### Finding the share of La replaced by Y that gives LaAlO3 (cubic perovskite) its wanted lattice parameter a

Which share of La replaced by Y gives LaAlO3 (cubic perovskite) a lattice parameter a of 3.73 Å, within 0.01 Å, is the question here, and calculations with r2SCAN in the unnamed plane-wave code settle it. We restrict the runs to 0, 25, 50, 75 and 100 %, and no intermediate settings are computed.

The search starts at 25 %, where the result is 3.76 Å. We need a second point to find the direction, as the result is too high. At 50 %, the calculation yields 3.73 Å. This is within the tolerance of the target value, so the search ends.